# Selection by product of resistivity and mean free path within a set of crystals with the fcc structure

Using SCAN in VASP, we calculated the product of resistivity and mean free path for one candidate at a time in order to find which of 8 crystals with the fcc structure reaches 3.322 ×10⁻¹⁶ Ω m² within 0.200 ×10⁻¹⁶ Ω m². Prior calculations have established the volume per atom of all the candidates, and we summarise them as follows.

```
candidate  volume per atom (Å³)
Pb                       30.882
Pd                       14.758
Rh                       13.485
Pt                       14.787
Ca                       42.710
Al                       16.055
Ag                       16.943
Au                       17.080
```

Earlier data for crystals with the fcc structure suggest that the volume per atom and the product of resistivity and mean free path vary together: where the volume per atom is larger, the product of resistivity and mean free path is mostly larger as well. The choice of candidates followed this pattern. The first candidate, Ag, gave a product of resistivity and mean free path of 8.411 ×10⁻¹⁶ Ω m². The result lies above the target. The next candidate, Pd, has a smaller volume per atom (14.758 Å³) and gave 4.383 ×10⁻¹⁶ Ω m². Since the value was too high, Rh was calculated next, its volume per atom of 13.485 Å³ being smaller. The result was 3.260 ×10⁻¹⁶ Ω m². This crystal thus satisfies the target of 3.322 ×10⁻¹⁶ Ω m² and concludes the search.